Goal: among 12 crystals that contain arsenic, find one with a minimum direct gap of 1.3 eV within 0.2 eV. The minimum direct gap is computed with r2SCAN in the unnamed code for one candidate after another.

Earlier calculations give the volume per atom for each candidate, as follows.

```
candidate      structure  volume per atom (Å³)
Sc4InBAs6           P3m1                  24.6
Al2In4As5P          P3m1                  26.1
YInAsN              P3m1                  22.8
B4SbAsP2              Cm                  13.7
TlAsF6               R-3                  15.2
Al3Ga3SbAs5         P3m1                  23.8
ZnSnSbAs             R3m                  28.3
ZnSnAsP              R3m                  24.0
Al3InAsP3           Pmm2                  22.3
LaAsO4          I4_1/amd                  15.0
MgGeAsN             P3m1                  17.9
GaAs         zinc blende                  22.7
```

Earlier results for crystals that contain arsenic show that those with a larger volume per atom mostly have a smaller minimum direct gap. This relation guides the choice among the candidates. The first candidate is ZnSnAsP, with a minimum direct gap of 0.2 eV. That is too low, so the next candidate should have a smaller volume per atom. I chose Al3InAsP3, whose volume per atom is 22.3 Å³. It gives 1.9 eV. A straight line through the last two results puts the target at a volume per atom of about 22.9 Å³. Of the remaining candidates, YInAsN comes nearest (22.8 Å³), and it gives 1.3 eV. This crystal meets the criterion, so I stopped after three runs.